Selection of a crystal by ionisation energy from films with (11-20) faces that contain oxygen

We screen 9 films with (11-20) faces that contain oxygen for an ionisation energy of 6.6 eV, within 0.1 eV, calculating one candidate after another with r2SCAN in the unnamed code. Earlier calculations provide the band gaps below for the candidates.

| candidate | crystal structure | film | band gap (eV) |
|---|---|---|---|
| InGaZnO4(11-20) | R3m | 8.4 Å | 1.894 |
| LiNbO3(11-20) | R3c | 10.3 Å | 3.615 |
| LuGaO3(11-20) | R3c | 5.4 Å | 3.235 |
| MgTiO3(11-20) | R3c | 7.6 Å | 3.451 |
| MgGaInO4(11-20) | R3m | 6.7 Å | 2.338 |
| AlGaO3(11-20) | R-3 | 4.9 Å | 2.758 |
| KBrO3(11-20) | R3m | 5.9 Å | 5.083 |
| SrTa2O6(11-20) | P-31m | 10.6 Å | 4.689 |
| ScGaCu2O4(11-20) | P-3m1 | 6.2 Å | 1.338 |

The choice is guided by earlier results for films with (11-20) faces that contain oxygen: where the band gap is larger, the ionisation energy is mostly higher as well.

The search begins with ScGaCu2O4(11-20), at 4.5 eV. To raise the result, LiNbO3(11-20) is chosen for its larger band gap of 3.615 eV. It gives 7.3 eV. The last two results, joined by a straight line, point to a band gap of about 3.046 eV. The nearest candidate left is LuGaO3(11-20) (3.235 eV), which gives 6.6 eV. The result is within tolerance, and the search ends with this crystal after three runs.